The target here is a density of 4.187 g/cm³ for SrGaSiH (P3m1), accepted within 0.010 g/cm³. Runs at different values of the biaxial strain in the (0001) plane are calculated with PBEsol in GPAW until one meets it. No run can be made at settings other than -2, -1, 0, +1 and +2 %.

Starting at 0 %, the calculation returns 4.236 g/cm³.

Because stretching a crystal usually lowers its density, and the value so far is too high, the workflow moves to +2 %. This run gives 4.136 g/cm³.

From the last two runs, a linear estimate puts the target at about +1.0 %. The run is made at +1 %, the nearest available setting, and gives 4.185 g/cm³.

With 4.185 g/cm³ at +1 %, the target is met, and the search ends after three runs.